# Volume per atom of Nb2O5 (C2/m) as a function of strain along [010] under uniaxial stress

Calculations with PBE in CP2K determine the strain along [010] under uniaxial stress at which the volume per atom of Nb2O5 (C2/m) comes to 14.487 Å³, within 0.004 Å³. The available settings are limited to 0, +0.5, +1 and +1.5 %.

The first run, at 0 %, gives 14.398 Å³. It is known that stretching a crystal usually gives it more volume. The value so far being too low, +0.5 % was chosen next and gave 14.430 Å³. By a straight line through the two latest values, the target lies at about +1.39 %. At +1.5 %, the nearest setting, the result is 14.488 Å³. This meets the target of 14.487 Å³ within the tolerance, and the search stops after three runs.